## Candidates for a target minimum direct gap among crystals of space group R-3m

Among 14 crystals of space group R-3m, a crystal with a minimum direct gap of 2.5 eV ± 0.1 eV is sought. Candidates are calculated one by one with PBE in FLEUR. Lattice parameters and atomic positions come from an earlier relaxation with PBEsol. The mean atomic mass of each candidate is already known:

| candidate | mean atomic mass (u) |
|---|---|
| Y2Sc2AlN5 | 36 |
| RbScS2 | 49 |
| CsKCl2 | 61 |
| RbLuS2 | 81 |
| BaSnS2 | 80 |
| GeC | 42 |
| Li3AgF4 | 26 |
| MgPb3S4 | 97 |
| LiSbTe2 | 96 |
| YSc2Al2N5 | 30 |
| CdPbSe2 | 119 |
| RhAgO2 | 61 |
| Pb5Te2S3 | 139 |
| Al4GaN5 | 25 |

Among crystals of space group R-3m, a higher mean atomic mass mostly goes with a smaller minimum direct gap, according to earlier results. The choice of the next candidate follows this trend.

1. GeC is taken first. Result: 1.8 eV.
2. Since the result falls short of the target, the search turns to Al4GaN5, whose mean atomic mass is lower, at 25 u. Its result is 4.1 eV.
3. From the last two results, a linear estimate places the target at a mean atomic mass of about 37 u. The candidate nearest to this is Y2Sc2AlN5, with a mean atomic mass of 36 u. It gives 1.2 eV.
4. Linear estimate from the last two points: target at a mean atomic mass of about 31 u. Closest remaining candidate: YSc2Al2N5, at 30 u. Result: 1.4 eV.
5. Below target, so the next choice is Li3AgF4, with a lower mean atomic mass of 26 u. It yields 2.5 eV.

This is within the tolerance of the target, so this crystal is the one sought.